Calculations with PET-OMat-S in UPET are used to find out at which biaxial strain in the (0001) plane the mean nearest-neighbour distance of NbMnFe4 (P-6m2) equals 2.4860 Å, to within 0.0010 Å. The set of settings for which runs can be carried out is fixed to 0, +1, +2 and +3 %.

The starting point is 0 %, and the result there is 2.4660 Å. A result that is too low can be corrected with a known relation, namely that stretching a crystal usually moves its atoms apart. Following it, the search continues at +1 %, which gives 2.4754 Å. A straight line through the last two runs reaches the target at about +2.1 %. The nearest available setting is +2 %, which gives 2.4823 Å. From the last two runs, a linear estimate puts the target at about +2.5 %. The run is made at +3 %, the nearest available setting, and gives 2.4856 Å. The search is complete after four runs, because this value is within the tolerance.